Calculations with PBEsol in VASP were used to find the biaxial strain in the (0001) plane at which MgS (P6_3mc) has an in-plane stress of 1.65 GPa, within 0.30 GPa. The answer has to be looked for among -3, -1.5, +1.5 and +3 %, since runs are possible at these settings only.

A value of 2.81 GPa was obtained from the first run, at +3 %. It is known that more stretching needs more tensile stress. With the current value too high, the search was therefore moved to −1.5 %, where −1.54 GPa was found. A linear estimate from the last two runs puts the target at about +1.8 %, so the nearest setting available, +1.5 %, was used next. It gave 1.45 GPa. With this result the target of 1.65 GPa is reached within the tolerance, and the search was ended after three runs.